## Finding the strain along [010] under uniaxial stress at which MgSO4 (Cmcm) reaches a target volume per atom

The question addressed here is the strain along [010] under uniaxial stress needed for the volume per atom of MgSO4 (Cmcm) to reach 11.617 Å³ within 0.010 Å³. It is answered by PET-OMat-S calculations run in UPET 0.3.1. Calculations are available only at 0, +0.8, +1.6 and +2.4 %.

The initial run is made at +0.8 % and gives 11.590 Å³.

So far the value is too low. It is known that stretching a crystal usually gives it more volume. The next run accordingly used +1.6 % and obtained 11.652 Å³.

No available setting meets the tolerance. The results for +0.8 % and +1.6 %, which are neighbours, bracket the target of 11.617 Å³ without reaching it. Of the two, +0.8 % comes closest at 11.590 Å³. Linear interpolation places the target at about +1.15 %.